**Finding the strain along [100] under uniaxial stress that gives AlB2PN2 (I-4m2) a chosen density**

Calculations with PBEsol in Quantum ESPRESSO 7.5 are used to find the strain along [100] under uniaxial stress at which AlB2PN2 (I-4m2) has a density of 3.224 g/cm³. A deviation of up to 0.004 g/cm³ is accepted. The available settings are -3.6, -2.4, -1.2 and 0 %, and no others can be run.

The first run, at -3.6 %, gives 3.281 g/cm³. The current result is too high, and stretching a crystal usually lowers its density. The search therefore continues with -2.4 %, which gives 3.253 g/cm³. A straight line through the last two points crosses the target at about -1.2 %. Of the available settings, -1.2 % is nearest. It gives 3.226 g/cm³. This is within the tolerance. The search is complete.